A search over biaxial strain in the (001) plane for the wanted volume per atom of W2Mo2Te5Se3 (Pm)

The goal is a volume per atom of 23.38 Å³ for W2Mo2Te5Se3 (Pm), within 0.04 Å³. We look for the biaxial strain in the (001) plane that gives it. The runs use PBE+D3(BJ) in the unnamed code. The catch is that runs exist for -1.5, -0.75, 0, +0.75 and +1.5 % and for nothing in between.

First try: 0 %. That gives 22.98 Å³. The value came out too low. What we know is that stretching a crystal usually gives it more volume. So +0.75 % is the sensible next step. It gives 23.17 Å³. A linear estimate from the last two points puts the target near +1.58 %. We run at +1.5 %, the closest available setting. That gives 23.36 Å³. This meets the target 23.38 Å³ within the tolerance. No more runs are needed.